### Searching crystals of space group P4/mmm for a given minimum direct gap

The question is which of 11 crystals of space group P4/mmm has a minimum direct gap of 0.9 eV, within 0.1 eV. I calculated the minimum direct gap with PBE in VASP 6.6.1, one candidate at a time. For each candidate, the formation energy is already available from earlier calculations:

| candidate | formation energy (eV/atom) |
|---|---|
| Ba4Hf5PbO15 | -3.237 |
| CsGeIBr2 | -1.108 |
| Ba3Ti2SnO9 | -2.775 |
| CsCd4As3 | -0.257 |
| BaCaF4 | -3.868 |
| LiGe2BiO6 | -1.422 |
| HfTi2Pb3O9 | -2.376 |
| Cs2SrPbCl6 | -1.939 |
| Rb2TaNbO6 | -2.515 |
| TiCd2SiO6 | -1.961 |
| CaTiSeO2 | -2.309 |

Among crystals of space group P4/mmm, the earlier data show formation energy and minimum direct gap mostly moving in opposite directions: a higher formation energy usually means a smaller minimum direct gap. The choice of candidates follows that. Starting with Cs2SrPbCl6, the calculated minimum direct gap is 2.8 eV. Too high. Moving to a higher formation energy, the next candidate is CsGeIBr2 (-1.108 eV/atom), which gives 0.6 eV. A straight line through the last two results puts the target at a formation energy of about -1.221 eV/atom. Of the candidates left, LiGe2BiO6 is closest (-1.422 eV/atom), and it gives 1.7 eV. After three runs, I have to report that the search came up empty. The results and the search rule both point to a formation energy somewhere between -1.422 eV/atom and -1.108 eV/atom, and there's no untried candidate in that interval. CsGeIBr2's value of 0.6 eV was the nearest we got.